Selection by bulk modulus among crystals of three elements

The bulk modulus of 11 crystals of three elements is calculated one candidate at a time, with SevenNet-0+D3(BJ) in SevenNet, until one comes within 5 GPa of 26 GPa.

The candidates and their volumes per atom, taken from earlier calculations, are as follows.

```
candidate  structure  volume per atom (Å³)
In2HgS4          I-4                  25.5
SnSiO4          R-3m                  22.3
Zr3PbO8         Cmmm                  13.4
BaZr2O5         C2/m                  15.5
Cs3RbH4        Pm-3m                  30.2
In6Se5S           Cm                  29.2
Sc2CdO4       spinel                  13.1
ZrSeS           P3m1                  22.8
MgSn5O6         P4mm                  17.5
MgPbO2          P4mm                  17.0
GaIn4P5          R3m                  24.4
```

In selecting candidates, use was made of the observation that crystals of three elements with a larger volume per atom mostly have a lower bulk modulus, according to earlier results.

The search begins with Cs3RbH4, which gives 16 GPa. To raise the result, a candidate with a smaller volume per atom is selected: In6Se5S (29.2 Å³), giving 29 GPa. This crystal is therefore the one sought.